The Young's modulus of PtW3 (Pm-3n) is to be brought to 168.17 GPa, within 8.00 GPa, by adjusting the share of W replaced by Ta. All runs use EAM in LAMMPS. The runs were restricted to 16.7, 66.7, 83.3 and 100 %, and no other settings can be evaluated.

The run at 100 % returns 139.96 GPa. An extreme setting was used for the first run, and the resulting value fell short of the target. The remaining settings all lie on one side of it. Of these, 83.3 % came next and gave 173.25 GPa. The value is sufficiently close to the target of 168.17 GPa, and the search is complete after two runs.